### AlAgO2 (P6_3/mmc): strain along [0001] under uniaxial stress required for a target density

At which strain along [0001] under uniaxial stress does the density of AlAgO2 (P6_3/mmc) come to 6.403 g/cm³, within 0.009 g/cm³? This is determined with PBEsol+D3(BJ) in the unnamed code. Runs exist for 0, +1, +2 and +3 % and for no other setting.

Starting at 0 %, the result is 6.460 g/cm³. +2 % is chosen next because the value is too high and stretching a crystal usually lowers its density. It gives 6.376 g/cm³.

A linear estimate from the last two runs puts the target at about +1.4 %. The nearest setting available is +1 %, which gives 6.419 g/cm³. The target of 6.403 g/cm³ falls between the results for +1 % and +2 %, two adjacent settings, and no available setting reaches it within tolerance. The closest run is +1 %, giving 6.419 g/cm³. Straight-line interpolation puts the target at roughly +1.4 %.